### Locating the thickness of a film with (110) faces at which GaN (zinc blende) reaches a target mean nearest-neighbour distance

This section describes a search: at which thickness of a film with (110) faces does the mean nearest-neighbour distance of GaN (zinc blende) come to 1.887 Å, within 0.001 Å? The calculations were done with PET-OMAD-S, using UPET. The choice is limited to 4.8, 6.4, 8 and 9.7 Å. Runs at other settings are not possible.

The search begins at 8 Å, with a result of 1.903 Å.

This is too high, and one run does not tell us which way to go, so a second run is made at 6.4 Å. It gives 1.886 Å. This is within the tolerance, so the search ends here.